In this example, the question is which of 13 crystals of space group P4/mbm has a mean nearest-neighbour distance of 3.1465 Å, within 0.0500 Å. We calculate the mean nearest-neighbour distance for one candidate at a time, using PBE in the unnamed plane-wave code.

The mean atomic mass of each candidate is already known, as listed in the table below.

| candidate | mean atomic mass (u) |
|---|---|
| Ca3Ag2 | 67.19 |
| LiY2Si2 | 48.18 |
| Na3Hg2 | 94.03 |
| LiRh2Si2 | 53.79 |
| Ti2CrB2 | 33.87 |
| Ca3In2 | 69.97 |
| Sr3Hg2 | 132.81 |
| Sr2NiTeO6 | 45.75 |
| ScAlO3 | 23.99 |
| Sr2ZrSnO6 | 48.12 |
| HfPbO3 | 86.74 |
| Ca3Mg2 | 33.77 |
| MgHfO3 | 50.16 |

Among crystals of space group P4/mbm, those with a higher mean atomic mass have mostly shown a larger mean nearest-neighbour distance in earlier results. That rule guides the choice here.

Starting with LiY2Si2, the calculation yields 2.7022 Å.

This is too low, so a crystal with a higher mean atomic mass is taken next: Ca3In2, with 69.97 u. It gives 3.2707 Å.

Next, we draw a straight line through the last two results. It meets the target near a mean atomic mass of 65.21 u, so we take Ca3Ag2, the closest remaining candidate at 67.19 u, and get 3.1209 Å.

Here we have found the crystal we wanted, after three runs.